Calculations with r2SCAN in the unnamed plane-wave code were made to find at which share of Ga replaced by Al the electronic permittivity of Ga4AsP3 (Cm) would come to 8.1, with a tolerance of 0.1. No settings other than 0, 25, 50, 75 and 100 % could be used for the runs.

The first run, at 100 %, gave 7.5. A value that was too low came from the first run, which had used the outermost setting. This left settings on a single side, and the run with 50 % that came next gave 8.6. A straight line through the last two runs reached the target at about 73 %. The nearest available setting was 75 %, which gave 8.1. The run at 75 %, with 8.1, met the target. In all, three runs had been made.

All calculations mentioned in this section appear below, listed in the sequence in which they were run.

```json
[
  {"share replaced (%)": 100, "electronic relative permittivity": 7.5},
  {"share replaced (%)": 50, "electronic relative permittivity": 8.6},
  {"share replaced (%)": 75, "electronic relative permittivity": 8.1}
]
```